Task: find the thickness of a film with (110) faces at which InP (zinc blende) has an ionisation energy of 5.24 eV (tolerance 0.01 eV). Calculations are run with PBEsol in GPAW 26.7.0. The available settings are limited to 4.2, 8.4, 12.5 and 16.7 Å.

At 4.2 Å, 5.39 eV is obtained.

With the first value too high and the first setting already at the edge of the range, all remaining candidates lie on one side. The run at 8.4 Å followed, giving 5.24 eV.

The result lies within the tolerance of the target, so the search was ended after two runs.